To find the biaxial strain in the (001) plane that brings the strain normal to the plane of Ti2Nb5 (C2/m) to 1.61 % (within 0.30 %), I ran a series of MACE-MPA-0 calculations with MACE. You can't pick an arbitrary value here. Runs are possible only at -2, -1, +1 and +2 %.

The first run, at +2 %, gives −3.03 %. The value so far is too low. Since a crystal that is stretched in a plane usually gets thinner across it, the next setting to try is −1 %, and that gives 1.68 %. The result is within the tolerance around the target, which ends the search after two runs.